Which of 16 crystals of space group P3m1 has an elastic constant C11 of 243.30 GPa, within 8.00 GPa? We calculate the elastic constant C11 for one candidate at a time, with EAM in LAMMPS 22 Jul 2025.

Each candidate's volume per atom is known from earlier calculations and is shown below.

| candidate | volume per atom (Å³) |
|---|---|
| FeCo3Pt2 | 12.497 |
| Fe2Co5Pt3 | 12.544 |
| Al6CoPt3 | 15.950 |
| TiCuAg2 | 16.343 |
| Ti2AlCu | 16.330 |
| Cu3AgPt2 | 13.451 |
| AlCoNi | 11.724 |
| Fe2PdPt | 13.123 |
| Co2Ni3Pd | 11.796 |
| Fe3CoPt2 | 12.548 |
| Al3CuPt | 15.787 |
| Ni3CuAg2 | 13.610 |
| Fe8W3Mo | 12.872 |
| Fe2Co5Ni3 | 11.121 |
| Fe2NiPd | 12.511 |
| Co2Ni2PdPt | 12.380 |

Among crystals of space group P3m1, a larger volume per atom mostly goes with a lower elastic constant C11, according to earlier results. This helps us choose.

The calculation for Fe2Co5Pt3, the first candidate, gives 255.91 GPa.

To come down, we choose Fe8W3Mo, whose volume per atom is larger, at 12.872 Å³. Its result is 386.00 GPa.

The rule of thumb fails for Fe8W3Mo: its result moved away from the target. The volume per atom is not the whole story, so we go on. Since the value is too high, the next candidate has a larger volume per atom: Al6CoPt3 with 15.950 Å³, giving 114.69 GPa.

Since the value is too low, the next candidate has a smaller volume per atom: Fe2PdPt with 13.123 Å³, giving 260.98 GPa.

From the last two results, a linear estimate gives a volume per atom of about 13.465 Å³. We take Cu3AgPt2, the nearest remaining crystal at 13.451 Å³, and get 241.24 GPa.

So this is the crystal we wanted, found after five runs.